# Screening of antimony-doped crystals for a target substitution energy

The question addressed is which of 10 antimony-doped crystals has a substitution energy of 1.058 eV, within 0.060 eV. The substitution energy is calculated one candidate at a time with r2SCAN in GPAW.

Earlier calculations provide the distance to the site's neighbours of every candidate, as shown below.

```json
[
  {"candidate": "Al5As2P3", "crystal structure": "R3m", "defect": "Sb-doped, cell of 30 atoms", "mean distance to neighbours (Å)": 2.586},
  {"candidate": "SiGe2C3", "crystal structure": "Cm", "defect": "Sb-doped, cell of 36 atoms", "mean distance to neighbours (Å)": 2.204},
  {"candidate": "Co2NiS4", "crystal structure": "spinel", "defect": "Sb-doped, cell of 28 atoms", "mean distance to neighbours (Å)": 2.453},
  {"candidate": "SiGe7", "crystal structure": "Pmn2_1", "defect": "Sb-doped, cell of 32 atoms", "mean distance to neighbours (Å)": 2.640},
  {"candidate": "AuSnBi", "crystal structure": "P3m1", "defect": "Sb-doped, cell of 27 atoms", "mean distance to neighbours (Å)": 2.744},
  {"candidate": "Si3Ge3N8", "crystal structure": "P31c", "defect": "Sb-doped, cell of 28 atoms", "mean distance to neighbours (Å)": 2.026},
  {"candidate": "SiGe6", "crystal structure": "R-3m", "defect": "Sb-doped, cell of 42 atoms", "mean distance to neighbours (Å)": 2.634},
  {"candidate": "SnC7", "crystal structure": "P-43m", "defect": "Sb-doped, cell of 32 atoms", "mean distance to neighbours (Å)": 1.930},
  {"candidate": "Si3GeSnC3", "crystal structure": "P3m1", "defect": "Sb-doped, cell of 32 atoms", "mean distance to neighbours (Å)": 2.660},
  {"candidate": "SiGe2", "crystal structure": "P3m1", "defect": "Sb-doped, cell of 24 atoms", "mean distance to neighbours (Å)": 2.607}
]
```

The selection is guided by a trend seen in earlier results for antimony-doped crystals: where the distance to the site's neighbours is larger, the substitution energy is mostly lower.

A first calculation was made for Sb-doped Co2NiS4, giving 2.127 eV.

The last result lies above the target, which points to a crystal with a larger distance to the site's neighbours. Sb-doped AuSnBi, at 2.744 Å, produces −0.035 eV.

A linear estimate from the last two results places the target near a distance to the site's neighbours of 2.597 Å. The closest remaining candidate is Sb-doped SiGe2, at 2.607 Å, for which 1.075 eV was obtained.

The target of 1.058 eV is met by this crystal, so the search is ended here.